**Search over biaxial strain in the (001) plane for a target strain normal to the plane in FeNi (P4/mmm)**

The task is to find the biaxial strain in the (001) plane at which the strain normal to the plane of FeNi (P4/mmm) reaches 0.453 %, within 0.100 %, using PBE calculations in VASP 6.6.1. Runs are possible at -1, -0.5, +0.5 and +1 % only, so the answer has to be one of these settings.

At +1 %, the first run yields −0.995 %.

The value so far is too low. Since a crystal that is stretched in a plane usually gets thinner across it, the next setting is +0.5 %, which gives −0.496 %.

A straight line through the last two runs reaches the target at about −0.45 %. The nearest available setting is −0.5 %, which gives 0.489 %.

With this value inside the tolerance, the search stops after three runs.

In the table below, the runs described so far are listed in the order in which they were carried out.

| strain (%) | normal strain (%) |
|---|---|
| 1 | −0.995 |
| 0.5 | −0.496 |
| −0.5 | 0.489 |